The question is at which biaxial strain in the (100) plane the density of B3PN2 (Imm2) reaches 3.16 g/cm³, within 0.01 g/cm³. I answered it with SOGGA11 calculations in VASP. The settings available to me are 0, +1.2, +2.4 and +3.6 %, and nothing in between.

At 0 %, the first result is 3.36 g/cm³. The current value is too high. The relevant fact here is that stretching a crystal usually lowers its density. Following it, the next setting is +2.4 %. That run gives 3.23 g/cm³.

A linear estimate through the last two runs points to about +3.7 %. +3.6 % is the nearest setting available, and it gives 3.16 g/cm³. This is close enough to 3.16 g/cm³. The search ends after three runs.